The goal is a minimum direct gap of 9.169 eV, with a tolerance of 0.300 eV, among 14 crystals of space group Cmcm. We work through them one by one with HSE06@PBE calculations in GPAW 26.7.0. The structures weren't relaxed again. They had been relaxed with r2SCAN before. The table gives the mean atomic mass for each candidate, which we have already.

| candidate | mean atomic mass (u) |
|---|---|
| CaSO4 | 23 |
| CsYHgSe3 | 110 |
| Si3Sn | 51 |
| NaMgF3 | 21 |
| CsLuCdTe3 | 134 |
| BaZnSO | 63 |
| KAuS | 89 |
| BaWO4 | 64 |
| BiPO4 | 51 |
| PbZrO3 | 69 |
| Y2HfO5 | 55 |
| BaCaZr2O6 | 46 |
| Te6Br2O11 | 58 |
| TlCdI3 | 139 |

So for crystals of space group Cmcm, the earlier results suggest a rule: when the mean atomic mass is higher, the minimum direct gap is mostly smaller. We use that to pick candidates. So we try KAuS first, and the minimum direct gap is 3.165 eV. Since that's too low, we look for a lower mean atomic mass. For NaMgF3 the mean atomic mass is 21 u, and the result is 9.181 eV. Since the result is within the tolerance of the target value, this is the crystal we wanted.